## Finding the pressure at which GaAs (zinc blende) reaches a target lattice parameter a

We look for the pressure that brings the lattice parameter a of GaAs (zinc blende) to 5.626 Å (tolerance 0.008 Å), using r2SCAN in GPAW 26.7.0. Runs are possible only at 0, 2, 4 and 8 GPa.

At 0 GPa, the first result is 5.679 Å. The value so far is too high. Since pressure usually shortens the lattice parameters, the next run uses 4 GPa. It gives 5.589 Å.

A straight line through the last two runs reaches the target near 2.4 GPa. The nearest available setting is 2 GPa, which gives 5.631 Å. This meets the target of 5.626 Å within the tolerance, and the search stops.

Here are the runs, listed in the order in which they were carried out.

| pressure (GPa) | a (Å) |
|---|---|
| 0 | 5.679 |
| 4 | 5.589 |
| 2 | 5.631 |